Selecting from crystals that contain platinum by formation energy

We searched 12 crystals that contain platinum for one with a formation energy of −1.1994 eV/atom, within 0.0300 eV/atom. Each candidate was calculated in turn with SevenNet-0 in SevenNet 0.13.0. The candidates and their volume per atom, taken from earlier calculations, are given below.

```
candidate    structure  volume per atom (Å³)
YNbPt2            Amm2                 19.65
MnFe2Pt           P3m1                 12.85
PdPt3Si4        P2_1/m                 15.33
NaMgPt4            P-6                 16.11
Fe3Co4Pd4Pt       Pmm2                 13.23
La2GaPt2As        Imm2                 23.11
CoNiPt2Si4          Pm                 13.59
Al2CuPt         P4/mmm                 14.06
MnFeNi9Pt         P4mm                 11.41
FePt           WC type                 14.14
Ni3Pt             Pmmm                 12.15
NiCu2Pt           C2/m                 12.72
```

For crystals that contain platinum, earlier results show that the formation energy is mostly lower where the volume per atom is larger. The search made use of this. We began with Fe3Co4Pd4Pt, which gives 0.0008 eV/atom. To lower the result, we chose La2GaPt2As, whose volume per atom is larger (23.11 Å³). This gives −1.1881 eV/atom. This is the crystal that was sought.